Goal: among 12 crystals of four elements, find one with an effective electron mass of 0.450 mₑ (tolerance 0.040 mₑ). Each candidate is calculated separately in Quantum ESPRESSO at the PBE level. Structures used here were first relaxed at the PBEsol level.

From previous calculations, the minimum direct gap of each candidate is listed below.

\begin{tabular}{lr}
\hline
candidate & minimum direct gap (eV) \\
\hline
ZrHfPb2O6 (Fm-3m) & 2.48 \\
Ba2HfTiO6 (Amm2) & 3.10 \\
HfTiPb2O6 (R3m) & 2.78 \\
Y3Sc2InN6 (P2/m) & 0.57 \\
CsNaI2O8 (R-3m) & 2.44 \\
HfSiGe2O8 (Cmmm) & 2.37 \\
SrZr2PbO6 (Amm2) & 3.77 \\
K2TaNbO6 (Amm2) & 2.27 \\
CaZr2SnO6 (P4/mmm) & 2.73 \\
SiGeSn2O8 (P2/m) & 1.53 \\
NaLiAl2S4 (C222\_1) & 3.55 \\
Ga5SbAs2P2 (I-4m2) & 0.50 \\
\hline
\end{tabular}

Earlier results for crystals of four elements show that those with a larger minimum direct gap mostly have a larger effective electron mass. This guides the choice.

Run 1 is CsNaI2O8. Result: 0.622 mₑ. Since the value is too high, a crystal with a smaller minimum direct gap is chosen next. This is K2TaNbO6, with 2.27 eV, and it gives 0.469 mₑ. Close enough to 0.450 mₑ, so this crystal is the answer. Stopped after two runs.